The question here is at which biaxial strain in the (0001) plane the volume per atom of MgCo6Si4Ge2 (P3m1) reaches 12.586 Å³, within 0.040 Å³. We'll answer it with SevenNet-l3i5 calculations in SevenNet 0.13.0. Keep in mind that the choices are -2, -1, 0, +1 and +2 %. We can't do a run at any other setting.

First try: 0 %, which gives 12.416 Å³. So far the result is too low. The physics helps here: stretching a crystal usually gives it more volume. Following that, we pick +2 %, which comes out at 12.792 Å³.

The linear estimate from the last two runs puts the target at about +0.9 %. At +1 %, the nearest option, we get 12.604 Å³. This is close enough to 12.586 Å³, within the tolerance, so the search is done after three runs.